The question is at which strain along [0001] under uniaxial stress the volume per atom of BaGa2H2 (P-3m1) reaches 16.46 Å³, within 0.04 Å³. Calculations with PBEsol in GPAW answer it. Runs are possible only at the following settings: -3, -1.5, 0, +1.5 and +3 %.

The first setting is +1.5 %. It yields 17.01 Å³. The last result was too high. It follows from physics that stretching a crystal usually gives it more volume. The search accordingly proceeds to 0 %. The run gives 16.84 Å³. A straight line through the last two runs reaches the target at about -3.4 %. The nearest available setting is -3 %. It gives 16.49 Å³. The condition is fulfilled. No further runs are needed.